We want to find the thickness of a film with (0001) faces at which the band gap of SiO2 (P3_221) reaches 3.81 eV, within 0.01 eV. To answer this, we run PW91 calculations in GPAW. We take the crystal structures as relaxed earlier with PBEsol. Keep in mind that runs are possible at 5.4, 7.3, 9.1 and 10.9 Å and at no other settings.

The first run, at 9.1 Å, gives 3.90 eV. We are too high so far, but one point alone does not show the direction. A run at 5.4 Å gives 3.71 eV. The target lies between the results at 5.4 Å and 9.1 Å, so we try 7.3 Å, which lies between them. It gives 3.81 eV. That lies close enough to the target of 3.81 eV, and the search is complete after three runs.